Using Quantum ESPRESSO with PBE, we change the biaxial strain in the (001) plane for AlAgMo2O8 (P2) until its minimum direct gap lies within 0.010 eV of 0.911 eV. The available settings are -4.5, -3, -1.5 and 0 %, and no others.

At 0 %, the first result is 1.089 eV. The first run used an end setting of the range and its result was too high, so only settings on one side remain. The next is -3 %, which gives 0.904 eV.

The result is close enough to 0.911 eV, and the search ends here. By interpolation, the setting for exactly 0.911 eV is about -2.89 %.